### Biaxial strain in the (001) plane required for a target band gap in HfSnO4 (Cmmm)

For HfSnO4 (Cmmm), the biaxial strain in the (001) plane giving a band gap of 2.168 eV, within 0.010 eV, was sought. The runs used PBE in the unnamed plane-wave code. Runs were available for 0, +1, +2 and +3 %, and only for these.

A first run was made at +1 %. It gave 2.080 eV. The value was below the target. With one run only the direction was unknown, so +2 % was tried next, giving 1.999 eV. Taking a straight line through the previous two runs, the target lay at about −0.1 %. 0 % was the nearest setting available and gave 2.162 eV. Since this met the target within the tolerance, the search was complete after three runs.